## How the thickness of a film with (010) faces changes the ionisation energy of SiGeO4 (P2_1/c)

We want the ionisation energy of SiGeO4 (P2_1/c) to equal 8.47 eV, within 0.02 eV. The setting we vary is the thickness of a film with (010) faces. Each run is a PBE calculation in VASP. Keep in mind that only a few settings are available. They are 4.4, 6.6, 8.7 and 10.9 Å.

Our starting point is 8.7 Å. There the calculation gives 8.39 eV.
The result is below the target. We do not yet know the direction to move. We try 10.9 Å and get 8.33 eV.
The direction was wrong. We switch to 6.6 Å, on the other side. This yields 8.48 eV.
We have hit the target within the tolerance. The search is over.